Searching crystals that contain magnesium for a target elastic constant C12

The task is to find, among 10 crystals that contain magnesium, one with an elastic constant C12 of 119.04 GPa within 5.00 GPa. Candidates are calculated one after another using r2SCAN in VASP.

The table below lists the formation energy of every candidate, taken from earlier calculations.

| candidate | formation energy (eV/atom) |
|---|---|
| MgTiN2 (P3m1) | -1.4623 |
| LaMg (CsCl type) | -0.1333 |
| Mg2AlCuS4 (I-42m) | -1.3070 |
| MgSnAs2 (I-42d) | -0.4212 |
| Mg3CuO4 (Pm-3m) | -2.4529 |
| Mg3GaN (Pm-3m) | -0.4802 |
| MgBi2O6 (P-42_1m) | -1.3153 |
| Mg2TeSe (I-42d) | -1.2523 |
| KMgBiH6 (P3m1) | 0.0923 |
| MgTiGaIr (F-43m) | -0.6571 |

In earlier results for crystals that contain magnesium, crystals with a higher formation energy have usually had a lower elastic constant C12. The search makes use of this trend. Our first candidate, LaMg, gives 28.65 GPa. The value lies below the target, and the next choice is therefore Mg2AlCuS4, with a lower formation energy of -1.3070 eV/atom. Its result is 60.07 GPa. Too low. A lower formation energy should help, so MgTiN2 is next, with a formation energy of -1.4623 eV/atom. It gives 189.18 GPa. The last two results, joined by a straight line, point to a formation energy near -1.3779 eV/atom. We therefore try MgBi2O6 (-1.3153 eV/atom), the nearest remaining candidate, and obtain 118.64 GPa. That is within the tolerance, so the search ends here after four runs.